### Selection among crystals that contain antimony by effective hole mass

A crystal is sought among 8 crystals that contain antimony whose effective hole mass lies within 0.03 mₑ of 0.93 mₑ. The candidates are calculated in turn with PBEsol, run in VASP. Earlier calculations give the following values of band gap for the candidates.

```
candidate     structure  band gap (eV)
InAlSb2           P-4m2           0.48
Li6Sb2Se3S3          P1           1.83
Al3In3SbAs4P         Cm           0.64
Al3GaSb2As2        Amm2           0.39
InAlSb2             R3m           0.40
Al3Ga3Sb5P           Cm           0.31
Ca4Sb2O          I4/mmm           0.80
Al4BSb3As2           Cm           0.59
```

Earlier results for crystals that contain antimony show that those with a larger band gap mostly have a larger effective hole mass. This guides the choice of candidates.

The calculation for InAlSb2 (P-4m2), the first candidate, gives an effective hole mass of 0.08 mₑ. A candidate with a larger band gap should bring the value up. The next one is Ca4Sb2O, whose band gap is 0.80 eV, and it gives 0.25 mₑ. The last value is too low. Choosing a larger band gap leads to Li6Sb2Se3S3, with a band gap of 1.83 eV, which gives 1.12 mₑ. The search ends here without a result. According to the results so far and the rule that guided the search, the band gap of the wanted crystal should lie in the interval from 0.80 eV to 1.83 eV. No untried candidate has a band gap in that interval. The closest value, 1.12 mₑ, belongs to Li6Sb2Se3S3.